## Screening crystals that contain scandium for band gap

Calculations with r2SCAN in the unnamed plane-wave code, carried out for one candidate at a time, are used to find which of 12 crystals that contain scandium has a band gap of 3.36 eV within 0.10 eV. From earlier calculations, the candidates have the following values of volume per atom.

| candidate | structure | volume per atom (Å³) |
|---|---|---|
| LuScV2O8 | I-4m2 | 12.2 |
| Sc2AlGaN4 | Cm | 10.2 |
| Sc2GaCu | P4/mmm | 17.9 |
| Sc2AlInN4 | R-3m | 10.9 |
| ScAl3Ga2N6 | C2/m | 9.2 |
| LaScO3 | P-6m2 | 18.6 |
| ScZn4InO7 | P6_3/mmc | 12.3 |
| ScInN2 | P4/nmm | 12.0 |
| Sr2ScRuO6 | Fm-3m | 12.7 |
| Mg2Sc6N | Fm-3m | 21.2 |
| Sc3InB | Pm-3m | 20.5 |
| Sc3BN4 | Cmc2_1 | 11.5 |

Earlier results for crystals that contain scandium show that those with a larger volume per atom mostly have a smaller band gap. This trend guides the choice of candidates.

The initial calculation, for Sr2ScRuO6, yields 0.60 eV. Since the result is too low, Sc2AlGaN4 is chosen next for its smaller volume per atom (10.2 Å³). Its calculation yields 1.41 eV. A result below the target calls for a crystal with a smaller volume per atom. The next candidate, ScAl3Ga2N6 (9.2 Å³), gives 3.42 eV. With its result inside the tolerance, this crystal is the one sought, and no further candidates are examined.